### Finding the strain along [100] under uniaxial stress that gives VPtTe4 (P2/m) a target volume per atom

The question is at which strain along [100] under uniaxial stress the volume per atom of VPtTe4 (P2/m) reaches 24.55 Å³, within 0.01 Å³. I answered it with PBE+D3(BJ) calculations in GPAW. My runs are limited to -2.4, -1.6, -0.8 and 0 %, with nothing in between.

First I tried -1.6 %. That gives 24.40 Å³. The result so far is too low, and stretching a crystal usually gives it more volume. That points to -0.8 %, and the run there gave 24.48 Å³. A linear estimate from the last two runs gives roughly -0.10 %, so the next run was at 0 %, the closest I can do, with 24.56 Å³. Since this is within the tolerance, I ended the search here.

The table below lists all of these runs in the order I ran them.

| strain (%) | volume per atom (Å³) |
|---|---|
| -1.6 | 24.40 |
| -0.8 | 24.48 |
| 0 | 24.56 |